Which of 15 crystals that contain molybdenum has a maximum zone-centre phonon frequency without LO shift of 347 cm⁻¹, within 20 cm⁻¹? You calculate the maximum zone-centre phonon frequency without LO shift for one candidate at a time with PET-MAD-S 1.6 in UPET.

The table below lists the mean nearest-neighbour distance of each candidate, taken from earlier calculations.

| candidate | structure | mean nearest-neighbour distance (Å) |
|---|---|---|
| NaMoN3 | cubic perovskite | 2.1347 |
| W3Mo4 | C2/m | 2.7347 |
| MoP | WC type | 2.4551 |
| Ti2NbRu4Mo | Pmmm | 2.6608 |
| Ti2MoCN2 | Imm2 | 2.1108 |
| Ta2Mo5 | I4/mmm | 2.7416 |
| HfMoO5 | Pmn2_1 | 1.8765 |
| TaNbMoSi6 | P2 | 2.5513 |
| Nb7Mo | I4/mmm | 2.8368 |
| ZrWMo2N4 | P2/m | 2.1854 |
| W4MoN5 | Cm | 2.1658 |
| HfMo2N3 | P-6m2 | 2.2074 |
| Al3Mo2 | I4/mmm | 2.5844 |
| NbRu2Mo | P4/mmm | 2.7370 |
| WMo | Cmmm | 2.7393 |

For crystals that contain molybdenum, previous calculations show that mean nearest-neighbour distance and maximum zone-centre phonon frequency without LO shift mostly move in opposite directions. A larger mean nearest-neighbour distance thus points to a lower maximum zone-centre phonon frequency without LO shift, and we choose accordingly. You start with Ti2MoCN2, which gives 666 cm⁻¹. Since the value exceeds the target, TaNbMoSi6 comes next, with a larger mean nearest-neighbour distance of 2.5513 Å. It gives 410 cm⁻¹. The last two points suggest, on a straight line, a mean nearest-neighbour distance of roughly 2.6597 Å. Among the remaining crystals Ti2NbRu4Mo is closest, at 2.6608 Å. Its result is 334 cm⁻¹. That matches the target of 347 cm⁻¹, and the search ends after three runs.